## A target maximum zone-centre phonon frequency without LO shift among crystals of space group Cm

Which of 10 crystals of space group Cm has a maximum zone-centre phonon frequency without LO shift of 788.79 cm⁻¹, within 30.00 cm⁻¹? We calculate the maximum zone-centre phonon frequency without LO shift for one candidate at a time with PET-OMat-S in UPET 0.3.1. Each candidate comes with a known mean atomic mass, as listed below.

```
candidate	mean atomic mass (u)
Au3Sn2Sb2	153.12
YSc3AlN5	32.08
Al2In4Sb3As3	91.94
Al4Ga4AsN7	34.99
VSi5SnC5	30.84
AlGaIn2Sb3As	95.82
ZrHf2TiN4	69.01
ZrSi5SnC5	34.20
PbBi3	208.53
GaGe2SbTe5	108.30
```

For crystals of space group Cm, earlier results suggest that the maximum zone-centre phonon frequency without LO shift is mostly lower where the mean atomic mass is higher. We let this guide the search.

VSi5SnC5 goes first, with a maximum zone-centre phonon frequency without LO shift of 888.27 cm⁻¹. That is too high, so next comes a crystal with a higher mean atomic mass: Al4Ga4AsN7, whose mean atomic mass is 34.99 u. It gives 773.59 cm⁻¹. This crystal meets the target of 788.79 cm⁻¹ within the tolerance, which ends the search after two runs.